# Tuning the maximum zone-centre phonon frequency without LO shift of SnSeS (single layer) by biaxial strain in its plane

Question: at which biaxial strain in its plane does the maximum zone-centre phonon frequency without LO shift of SnSeS (single layer) reach 334.66 cm⁻¹, within 1.00 cm⁻¹? Calculations with PBEsol in GPAW 26.7.0 are used to answer it. Only the following settings can be checked: -1.6, -0.8, 0, +0.8 and +1.6 %.

The first run, at -0.8 %, gives 332.14 cm⁻¹. A second point is needed to find the direction, as the value is too low. At 0 % it is 326.81 cm⁻¹. Wrong direction. Moving to -1.6 %, on the other side, gives 337.44 cm⁻¹. Result of the search: no setting found. The target, 334.66 cm⁻¹, falls between the values for the neighbouring settings -1.6 % and -0.8 %, and neither is close enough. -0.8 % is nearer, at 332.14 cm⁻¹. Interpolating linearly, the target would be reached at about -1.18 %.